# How the lattice parameter c of Sc4AlN5 (I4/mmm) depends on pressure: status of the search

I am looking for the pressure at which the lattice parameter c of Sc4AlN5 (I4/mmm) comes to 21.7738 Å (within 0.0200 Å), using CHGNet 0.3.0 in the chgnet package. For this question I am limited to the settings 0, 2.5, 5, 7.5 and 10 GPa, and I cannot place runs between them.

My first calculation was at 0 GPa. The result is 22.0327 Å. The value so far was too high. Since pressure usually shortens the lattice parameters, I moved to 5 GPa, on the side this points to, and obtained 21.8520 Å. A straight line through the last two runs reaches the target at about 7.2 GPa. The nearest available setting is 7.5 GPa, which gives 21.7732 Å. This meets the target within the tolerance, so I concluded the search after three runs.

For reference, here are the runs from this report in the order in which I carried them out.

\begin{tabular}{lr}
\hline
pressure (GPa) & c (Å) \\
\hline
0 & 22.0327 \\
5 & 21.8520 \\
7.5 & 21.7732 \\
\hline
\end{tabular}